**Search for a target Young's modulus among crystals that contain niobium**

Which of 13 crystals that contain niobium has a Young's modulus of 233.27 GPa, within 10.00 GPa? To answer this, the Young's modulus is computed for each candidate in turn, with PET-OMAD-S in UPET 0.3.1. For each candidate, the formation energy has been determined in earlier calculations:

| candidate | structure | formation energy (eV/atom) |
|---|---|---|
| Ta3NbWMo3 | Cmm2 | -0.0727 |
| Nb2WCN2 | P3m1 | -0.8995 |
| Nb4AsP3 | Fdd2 | -1.0023 |
| TaNb4CN4 | P3m1 | -1.1596 |
| Ti2NbVSi8 | C222 | -0.6422 |
| NbRe2WP4 | Pmm2 | -0.5239 |
| TaNbSe3 | P2_1/m | -0.8556 |
| NbCu3S4 | I-42m | -0.5545 |
| TaNbCN | P31m | -0.8506 |
| TaNbN2 | P321 | -1.3110 |
| NbP | WC type | -1.0935 |
| TaNb3N4 | C2 | -1.2942 |
| HfTa2Nb2N5 | I4/mmm | -1.3183 |

In selecting candidates, use was made of the observation that crystals that contain niobium with a higher formation energy mostly have a lower Young's modulus, according to earlier results. For the first candidate, NbP, the Young's modulus comes out as 253.32 GPa. The value exceeds the target. The next candidate therefore has a higher formation energy: Nb4AsP3, at -1.0023 eV/atom, which gives 228.06 GPa. As the result lies within the tolerance, the search ended with this crystal.